### Locating a crystal of specified Debye temperature among crystals of space group Pmm2

The 12 crystals of space group Pmm2 considered here are calculated one at a time with MACE-MPA-0 in MACE 0.3.16, until one gives a Debye temperature of 379.01 K within 10.00 K. The volume per atom of each candidate is known from earlier calculations and is listed below.

\begin{tabular}{lr}
\hline
candidate & volume per atom (Å³) \\
\hline
Mn2Ni6Pd3Pt & 12.981 \\
TaCrN2 & 9.691 \\
RbCd3HgAs3 & 28.265 \\
In3As2P & 28.593 \\
Sr2ZrHfO6 & 14.567 \\
CrNi6Mo & 11.594 \\
Hf3Si2Ge2SnO16 & 10.671 \\
ZrTiCr2N4 & 9.676 \\
Ti2CuPd & 15.009 \\
Ta2SiC & 14.488 \\
Co6NiPt & 11.640 \\
FeNi2Pt & 12.527 \\
\hline
\end{tabular}

Earlier results for crystals of space group Pmm2 show that those with a larger volume per atom mostly have a lower Debye temperature. This guides the choice of candidate.

For Ta2SiC, the first candidate, the Debye temperature comes out at 292.46 K. The value lies below the target, so Hf3Si2Ge2SnO16, whose volume per atom of 10.671 Å³ is smaller, is calculated next, giving 594.39 K. The straight line through the two most recent results meets the target at a volume per atom of about 13.394 Å³. Nearest of the rest is Mn2Ni6Pd3Pt, at 12.981 Å³, with a result of 385.52 K. As the value meets the target of 379.01 K within the tolerance, the search ends with this crystal.